**InCuAgSn (Pm): biaxial strain in the (001) plane required for a target density**

We seek the biaxial strain in the (001) plane at which the density of InCuAgSn (Pm) reaches 8.66 g/cm³ within 0.01 g/cm³, using calculations with PBEsol in VASP 6.6.1. Runs exist for -2.4, -1.2, 0, +1.2 and +2.4 % and for no other setting.

At 0 %, the first run yields 8.73 g/cm³.

Because stretching a crystal usually lowers its density, a value that is too high calls for +1.2 %. This gives 8.66 g/cm³.

The target of 8.66 g/cm³ is thus met within tolerance, after two runs.